We have 16 crystals that contain aluminium. We want one whose bulk modulus is 168.0 GPa, give or take 6.0 GPa. Candidates are calculated one by one with PBEsol in VASP.

The table shows the volume per atom for every candidate, taken from earlier calculations.

| candidate | volume per atom (Å³) |
|---|---|
| Mg3Al5 (Amm2) | 18.195 |
| AlCuPt (Imm2) | 13.377 |
| AlCl3 (R-3c) | 19.953 |
| Al3NiIrRu (P4mm) | 12.784 |
| MgZnAl2Ga2O8 (Imm2) | 9.964 |
| LiAlCu2 (Heusler) | 12.319 |
| Al2GaPN2 (P3m1) | 13.614 |
| Al3GaSb3P (Amm2) | 26.857 |
| Y3AlO6 (R3) | 12.465 |
| AlGaHgO4 (R3m) | 11.399 |
| AlAgSeS (I2_12_12_1) | 22.268 |
| Sc2AlGaS6 (R3) | 19.168 |
| Ga3AlN4 (P-43m) | 11.136 |
| Al4SbAs3 (Pmm2) | 24.409 |
| HfAlNi2 (Heusler) | 13.606 |
| ScAlO3 (cubic perovskite) | 9.421 |

Among crystals that contain aluminium, a larger volume per atom mostly goes with a lower bulk modulus. We use this to choose the next candidate.

MgZnAl2Ga2O8 comes first. Its bulk modulus is 189.3 GPa. Too high. The next candidate should have a larger volume per atom. We take LiAlCu2 (12.319 Å³), which gives 97.2 GPa. A straight line through the last two results puts the target at a volume per atom of about 10.509 Å³. Of the candidates left, Ga3AlN4 comes nearest, at 11.136 Å³, and it gave 191.4 GPa. Drawing a straight line through the last two results suggests a volume per atom of about 11.430 Å³. Next is AlGaHgO4, which comes nearest with 11.399 Å³. It returns 170.2 GPa. This is the crystal we were looking for.